Calculations with PET-OMat-S, run in UPET, are made one candidate at a time to find which of 12 crystals that contain carbon reaches a bulk modulus of 72.4 GPa, within 9.0 GPa. Earlier calculations give the formation energy for every candidate, as shown in the table.

| candidate | formation energy (eV/atom) |
|---|---|
| Sc6Cr2CN (Fm-3m) | −0.33 |
| Nb4CrC2N3 (P-6m2) | −0.71 |
| Mn9Cu3C2N (P-3m1) | −0.04 |
| Ta2WC3 (Cmcm) | −0.33 |
| TiNb2C3 (Immm) | −0.67 |
| Si3Ge2Sn2PbC4 (P1) | 0.62 |
| Si3Ge6C (Cm) | 0.21 |
| Hf2VCN2 (P3m1) | −1.33 |
| NbMoSiC (P3m1) | −0.22 |
| HfMoC (P3m1) | −0.46 |
| Hf2Ti2C3N (R-3m) | −1.17 |
| Ti2VSiC4 (P3m1) | −0.08 |

Among crystals that contain carbon, a higher formation energy mostly goes with a lower bulk modulus, according to earlier results. The search uses this to choose the next candidate.

The search begins with Nb4CrC2N3. Its bulk modulus is 308.4 GPa. This is too high, so a crystal with a higher formation energy is tried next: Si3Ge6C, whose formation energy is 0.21 eV/atom. It gives 77.0 GPa. With this result, the search has found its crystal after two runs.